This search looks among 11 crystals that contain chromium for a maximum atomic spin moment of 2.749 μB, within 0.030 μB, calculating one candidate at a time with r2SCAN+rVV10 in the unnamed code. For the candidates, earlier calculations provide the volume per atom listed here.

| candidate | structure | volume per atom (Å³) |
|---|---|---|
| Cr3AlCd2S8 | R-3m | 19.223 |
| CrI3 | R-3 | 34.129 |
| CrN | I4/mmm | 8.885 |
| VCrB4 | Pmma | 7.768 |
| Cr2SiGeSe6 | R3 | 22.288 |
| ZnCr2S4 | spinel | 17.680 |
| TiTa2CrO8 | Imm2 | 10.999 |
| CrSiTe3 | R-3 | 27.934 |
| CrBr3 | R-3 | 26.460 |
| CrCuBr4 | P2/m | 24.213 |
| CrH2O2 | Cmc2_1 | 8.928 |

For crystals that contain chromium, earlier results indicate that the maximum atomic spin moment is mostly larger where the volume per atom is larger, which informs the choice of candidate. The search begins with Cr2SiGeSe6, which gives 2.964 μB. ZnCr2S4 follows, as its volume per atom of 17.680 Å³ is smaller and the last result was too high. The result is 2.756 μB. That value lies within the tolerance, and the search among crystals ends here after two runs.